**Finding the biaxial strain in the (001) plane that gives CdAg2 (Immm) a chosen strain normal to the plane**

This section follows a search for the biaxial strain in the (001) plane at which the strain normal to the plane of CdAg2 (Immm) equals -2.00 % within 0.30 %, using PBE in VASP 6.6.1. We cannot choose the setting freely, because runs are possible only at -2.4, -1.2, +1.2 and +2.4 %.

A first calculation at -1.2 % yields 1.38 %.

Our current result is too high. We know from physics that a crystal that is stretched in a plane usually gets thinner across it. This points to +2.4 % as the next setting, and the calculation gives -2.06 %. The result therefore meets the target of -2.00 % within the tolerance, and we end the search.